We sought, among 13 films with (010) faces, a crystal with an electron affinity of 1.709 eV, within 0.100 eV. The electron affinity was calculated for one candidate at a time with PBE in GPAW 26.7.0. All calculations used structures that had been relaxed beforehand with PBEsol.

The table below gives the band gap of each candidate, taken from earlier calculations.

| candidate | crystal structure | film | band gap (eV) |
|---|---|---|---|
| Si2GeSnC2(010) | Cm | 6.9 Å | 0.258 |
| SrSnO2(010) | P2_1/m | 8.9 Å | 2.003 |
| AlGaInP3(010) | Cm | 5.9 Å | 0.569 |
| Y2Al4Ga3N9(010) | – | 14 Å, Y at the surface | 1.088 |
| Zn5SeS4(010) | Cm | 5.7 Å | 2.343 |
| Bi3SbTe4Se2(010) | Cm | 4.3 Å | 1.155 |
| AlBN2(010) | Pmc2_1 | 10.0 Å | 2.109 |
| Si5Sn(010) | Imm2 | 5.9 Å, H-capped | 1.125 |
| AlGaB2N4(010) | Cm | 5.7 Å | 2.491 |
| Y2HfSiO7(010) | Cm | 13.8 Å | 3.896 |
| NaBiS2(010) | Fdd2 | 8.7 Å | 0.912 |
| ScGaIn2N4(010) | – | 9 Å, Ga at the surface | 0.302 |
| Al2GaInN4(010) | – | 12 Å, Ga at the surface | 1.364 |

For films with (010) faces, earlier calculations indicate that the electron affinity is mostly smaller where the band gap is larger. This relation informed the order in which candidates were examined.

Starting with Si2GeSnC2(010), the calculated electron affinity is 4.437 eV. Being above the target, this result points to a larger band gap. AlGaB2N4(010), with 2.491 eV, was therefore calculated next and gives 2.861 eV. As the result exceeds the target, we turned to Y2HfSiO7(010), whose band gap is larger (3.896 eV). The calculated value is 1.664 eV. The search thus ends with this crystal, whose value agrees with the target of 1.709 eV within the tolerance.